This section determines the strain along [001] under uniaxial stress at which K2MgHfO4 (C2/m) attains a transverse strain of 0.438 %, within 0.040 %, using PET-OMat-S calculations carried out in UPET. Calculations are available at -2, -1, +1 and +2 % and at no other settings.

We begin at +1 %, where the calculation yields -0.219 %. The value so far is too low. Since a crystal that is stretched in one direction usually shrinks across it, the next setting is -2 %, which gives 0.412 %. Thus -2 % is the setting sought, with a value of 0.412 %, found after two runs.